For AlCoAg (P3m1), the biaxial strain in the (0001) plane is sought at which the volume per atom equals 14.869 Å³ within a tolerance of 0.020 Å³. The calculations are done with r2SCAN in GPAW. Only the settings 0, +0.8, +1.6 and +2.4 % are available for the runs.

The initial calculation at 0 % yields 14.382 Å³. The result so far is too low, and since stretching a crystal usually gives it more volume, the setting +1.6 % is the appropriate next step. It gives 14.714 Å³. A linear estimate from the last two results places the target at about +2.35 %. The closest setting available, +2.4 %, gives 14.880 Å³. This is within the tolerance, and the search ends here.